This search covers 9 films that contain selenium. The aim is an ionisation energy of 4.553 eV, within 0.060 eV, calculated with r2SCAN in VASP, one crystal after another. Before these calculations, another method, LDA, relaxes the crystal structures. The band gaps of the candidates come from earlier calculations and are listed below.

| candidate | crystal structure | film | band gap (eV) |
|---|---|---|---|
| Cd3TeSe2(10-10) | – | 11 Å, Te at the surface | 1.182 |
| BiSeI(010) | Pnma | 8.4 Å | 2.001 |
| Bi2Se3(100) | Pnma | 17.5 Å | 1.167 |
| PbSe(110) | rock salt | 10.7 Å | 0.208 |
| Ge2Sb2Se5(010) | Cm | 11.2 Å | 0.614 |
| Hg2TeSe(11-20) | P3m1 | 6.6 Å | 1.374 |
| CdSe(10-10) | – | 11 Å, Se at the surface | 1.629 |
| GaTlSe2(100) | I4/mcm | 11.7 Å | 0.905 |
| Si5Se2O8(001) | – | 9 Å, Se at the surface | 2.789 |

Earlier results for films that contain selenium show that those with a larger band gap mostly have a higher ionisation energy. This guides the choice of candidates.

The calculation for Cd3TeSe2(10-10), our first pick, gives 5.208 eV. The result lies above the target. Next is Ge2Sb2Se5(010), whose band gap is smaller (0.614 eV), and it yields 4.532 eV. Ge2Sb2Se5(010) meets the target with 4.532 eV. The search ends after two runs.